# Biaxial strain in the (110) plane required for a given mean nearest-neighbour distance of CdTe (zinc blende)

The aim is to find the biaxial strain in the (110) plane at which the mean nearest-neighbour distance of CdTe (zinc blende) reaches 2.819 Å, within 0.001 Å. This is determined with PET-OMAD-S calculations in UPET. Runs are available at -1, -0.5, 0, +0.5 and +1 % and at no intermediate or further settings.

Starting at 0 %, the calculated value is 2.813 Å. The result so far is too low. Since stretching a crystal usually moves its atoms apart, the next run used +1 %, which gave 2.819 Å. Since this is close enough to 2.819 Å, the search is complete.